**Screening cadmium-doped crystals for a crystal with a given change in volume per atom**

Which of 12 cadmium-doped crystals has a change in volume per atom of 5.5 %, within 0.2 %? We answer this by calculating candidates one by one with MACE-MPA-0+D3(BJ) in MACE 0.3.16.

For each candidate the distance to the site's neighbours is already known from earlier calculations. These values are collected below.

| candidate | crystal structure | defect | mean distance to neighbours (Å) |
|---|---|---|---|
| AlGaO3 | C2/m | Cd-doped, cell of 30 atoms | 2.242 |
| GaIn3O6 | R3 | Cd-doped, cell of 40 atoms | 2.277 |
| AlGa2As3 | P3m1 | Cd-doped, cell of 36 atoms | 2.602 |
| Al2AsP | P3m1 | Cd-doped, cell of 36 atoms | 2.612 |
| Sc3AlN4 | R-3m | Cd-doped, cell of 32 atoms | 2.283 |
| WS2 | P6_3/mmc | Cd-doped, cell of 24 atoms | 2.575 |
| GaIn2Se3 | P1 | Cd-doped, cell of 36 atoms | 2.697 |
| Ga3Te2Se | C2/m | Cd-doped, cell of 36 atoms | 2.719 |
| Al2SiO5 | P-1 | Cd-doped, cell of 32 atoms | 2.177 |
| Sc3AlGa2N6 | P3m1 | Cd-doped, cell of 36 atoms | 2.305 |
| GaAlAs2 | P3m1 | Cd-doped, cell of 36 atoms | 2.617 |
| CsRbLiInCl6 | F-43m | Cd-doped, cell of 40 atoms | 2.660 |

For cadmium-doped crystals, a larger distance to the site's neighbours mostly goes with a smaller change in volume per atom, as earlier results show. We use this to choose among the candidates. The first candidate is Cd-doped WS2, and its change in volume per atom comes out as 2.9 %. Being below the target, this points to a smaller distance to the site's neighbours, so we try Cd-doped AlGaO3 at 2.242 Å. It yields 5.2 %. The last two results, taken along a straight line, point to a distance to the site's neighbours of about 2.199 Å. Among those left, Cd-doped Al2SiO5 with 2.177 Å is nearest, and it gives 5.6 %. That settles the search: this crystal is the one that was looked for.